# Finding the pressure that gives Cd5TeSe2S2 (I-4m2) a chosen volume per atom

The task is to find the pressure at which Cd5TeSe2S2 (I-4m2) has a volume per atom of 27.75 Å³, within 0.05 Å³. Calculations with PBEsol, run in VASP 6.6.1, provide the answer. The available runs cover 0, 0.5, 1 and 2 GPa and nothing in between.

Starting from 0.5 GPa, the calculation gives 27.65 Å³.

It is known that pressure lowers the volume per atom. With the current value too low, the search moves to 0 GPa and obtains 27.91 Å³. Between 0 GPa and 0.5 GPa, neighbours among the available settings, the results bracket the target of 27.75 Å³ without either landing inside the tolerance. 0.5 GPa comes closest, at 27.65 Å³. Linear interpolation places the target at about 0.31 GPa.